Target: a band gap of 3.7 eV, within 0.1 eV, among 11 crystals that contain nitrogen. Calculations are AM05 in VASP 6.6.1, one candidate per run. The structures are not relaxed at this level. I took them from an r2SCAN relaxation done beforehand.

The mean atomic mass is already known for every candidate and is listed below.

```
candidate	structure	mean atomic mass (u)
Ga5AsP3N	Imm2	53.0
ZrTi2N3	C2/m	38.2
ZrHfTi4N6	Cm	45.4
CrWN2	Pmm2	66.0
Hf3Ge3N8	C2	61.8
Ti2MoN3	Immm	39.0
TiGeN2O	Cc	32.9
AlGa2N3	I-4m2	34.7
CN	Pnnm	13.0
TiNbN2	P2/m	42.2
YSc3In2N6	Amm2	44.8
```

Among crystals that contain nitrogen, a higher mean atomic mass has mostly gone with a smaller band gap in earlier results, so I let that guide the choice.

1. First run: YSc3In2N6, with a band gap of 0.8 eV.
2. That is too low, so next is a crystal with a lower mean atomic mass: CN, at 13.0 u. It gives 3.7 eV.

Good enough: this crystal meets the target, and it took two runs.